# Choice of strain along [0001] under uniaxial stress for a required volume per atom in Al2AsP (R3m)

This memo tracks a search on Al2AsP (R3m). The strain along [0001] under uniaxial stress is varied until the volume per atom is 22.487 Å³ within 0.040 Å³. All runs use PBE in VASP 6.6.1. We can run at -1.5, 0, +1.5 and +3 % and at no other setting.

Run 1 at +1.5 % gives 22.351 Å³.

The value so far is too low. Since stretching a crystal usually gives it more volume, the next setting is +3 %. It gives 22.560 Å³. No setting meets the tolerance. The target 22.487 Å³ lies between the results for +1.5 % and +3 %, two neighbouring settings. Neither is close enough. The nearest is +3 %, with 22.560 Å³. A straight line between the two results reaches the target at about +2.5 %.